We want to find the biaxial strain in the (0001) plane at which Pt6Si2Ge (P-62m) has a mean nearest-neighbour distance of 2.4543 Å, to within 0.0008 Å, using PBE calculations in GPAW 26.7.0. Calculations are available only at the following settings: -2, -1, 0, +1 and +2 %.

Starting at 0 %, the result is 2.4566 Å. With the result too high, we can rely on a simple physical fact: stretching a crystal usually moves its atoms apart. The setting that this suggests next is −2 %, and it gives 2.4475 Å. Since the results at −2 % and 0 % bracket the target, the next run is at −1 %, in between, and it yields 2.4543 Å. This is close enough to 2.4543 Å to end the search, which took three runs in total.